**Search over share of Se replaced by S for a set lattice parameter a in LiIn2BiSe2 (I-4m2)**

The target is a lattice parameter a of 4.3754 Å for LiIn2BiSe2 (I-4m2), with a tolerance of 0.0040 Å. The setting varied is share of Se replaced by S. Each run is an r2SCAN calculation in the unnamed code. Calculations can be run at 0, 25, 50, 75 and 100 % and at no other settings.

The search starts at 25 %. The result there is 4.4302 Å. The result is too high. With only one point, the direction is unknown. A second run at 0 % gives 4.4549 Å. The last two points, joined by a straight line, meet the target at about 80 %. The closest setting on offer is 75 %. There the value is 4.3858 Å. The direction was right, the distance too short. A run at 100 % gives 4.3661 Å. The results for 75 % and 100 % lie on either side of 4.3754 Å. These two settings are neighbours, so nothing lies between them. Neither is close enough. 100 % comes closest, with 4.3661 Å. Interpolating in a straight line gives about 88 %.